# Target minimum direct gap for CdSi2SnO6 (C2/c): a search over biaxial strain in the (001) plane

The question addressed is which biaxial strain in the (001) plane gives CdSi2SnO6 (C2/c) a minimum direct gap of 3.096 eV to within 0.020 eV. The answer comes from a series of TPSS calculations in VASP 6.6.1. A prior relaxation with r2SCAN provided the crystal structures on which these calculations are based. The available settings are -2.4, -1.2, 0, +1.2 and +2.4 %, and runs at any other setting are not possible.

A first calculation at +2.4 % yields 2.983 eV.

With the starting setting at the edge of what is available and its result below the target, the search can only proceed in one direction. It moves to 0 %, where the calculation returns 3.201 eV.

A straight line through the last two runs reaches the target at about +1.2 %. The nearest available setting is +1.2 %, which gives 3.094 eV.

The value is close enough to the target, and the workflow ends the search at this point.

The following table gathers the runs from the preceding steps, kept in the order in which they were made.

```
strain (%),minimum direct gap (eV)
2.4,2.983
0,3.201
1.2,3.094
```